**Which of the crystals with the wurtzite structure has the wanted elastic constant C11**

Find which of 9 crystals with the wurtzite structure has an elastic constant C11 within 5 GPa of 208 GPa. Each candidate is calculated in turn, using PET-OMAD-S+D3(BJ) in UPET 0.3.1.

Earlier calculations give the mean nearest-neighbour distance of each candidate, listed below.

\begin{tabular}{lr}
\hline
candidate & mean nearest-neighbour distance (Å) \\
\hline
AlN & 1.8805 \\
AlAs & 2.4332 \\
ZnO & 1.9587 \\
InN & 2.1446 \\
InAs & 2.6082 \\
AlP & 2.3465 \\
InSb & 2.7856 \\
CdS & 2.4981 \\
InP & 2.5196 \\
\hline
\end{tabular}

In earlier results for crystals with the wurtzite structure, the mean nearest-neighbour distance and elastic constant C11 mostly move in opposite directions, a larger mean nearest-neighbour distance going with a lower elastic constant C11. This shapes the choice.

We begin with InP, which gives 111 GPa. Since the value falls short of the target, we choose a smaller mean nearest-neighbour distance: InN (2.1446 Å), which gives 209 GPa. That is close enough to the target, so this crystal is the answer.